An effective electron mass of 0.412 mₑ, within 0.010 mₑ, was sought among 8 crystals of space group P3m1 by calculating one candidate at a time with TPSS in Quantum ESPRESSO 7.5. The crystal structures had previously been relaxed with r2SCAN. For each candidate, the minimum direct gap is known from previous calculations and is shown in the table below.

```
candidate	minimum direct gap (eV)
B2PN	1.218
NaAgBr2	1.907
Al2BP3	1.205
ZnCd2HgS4	0.814
Al3P2N	0.358
NaAgF2	1.093
SiC	3.219
NaAgCl2	2.190
```

Among crystals of space group P3m1, a larger minimum direct gap has been found in earlier results to go mostly with a larger effective electron mass, and the choice of candidates was guided accordingly. The calculation for Al3P2N, taken first, gave 0.188 mₑ. This result is too low, so a candidate with a larger minimum direct gap was taken next: NaAgBr2, with a minimum direct gap of 1.907 eV. It gave 0.293 mₑ. A crystal with a larger minimum direct gap was needed after this low value, and NaAgCl2, at 2.190 eV, was calculated, giving 0.412 mₑ. At 0.412 mₑ, the result for NaAgCl2 meets the target, and the search was concluded after three runs.